I searched 13 crystals that contain aluminium for one with a longitudinal speed of sound of 6.857 km/s, allowing 0.090 km/s either way. The longitudinal speed of sound of each candidate came from a separate GFN1-xTB calculation in tblite.

The table below lists the volume per atom for each candidate, as known from earlier calculations.

| candidate | structure | volume per atom (Å³) |
|---|---|---|
| Al2Ga6As7P | P3m1 | 23.221 |
| Al4As3P | Pm | 21.524 |
| Al4GaInAs4P2 | Pmm2 | 22.382 |
| Al7GaP8 | Pm | 21.574 |
| Al5GaAsP5 | Pmm2 | 21.566 |
| Al6AsP5 | C222 | 21.440 |
| Al5InAs2P4 | Cm | 22.224 |
| Al3Ga4As7 | P1 | 22.976 |
| Al4Ga2As5P | Cm | 22.216 |
| Al5GaAs3P3 | Cm | 21.673 |
| Al5As4P | Imm2 | 21.577 |
| AlGa5As4P2 | P1 | 23.111 |
| Al3In3AsP5 | Pmm2 | 23.716 |

Earlier results for crystals that contain aluminium show that those with a larger volume per atom mostly have a lower longitudinal speed of sound. That gives a sensible way to choose which candidate to try. For the first run I took Al4Ga2As5P, and the result is 5.094 km/s. The result is below the target. I therefore moved to a crystal with a smaller volume per atom, namely Al6AsP5 (21.440 Å³), which gives 6.837 km/s. This crystal is the answer, since its result is within the tolerance of the target.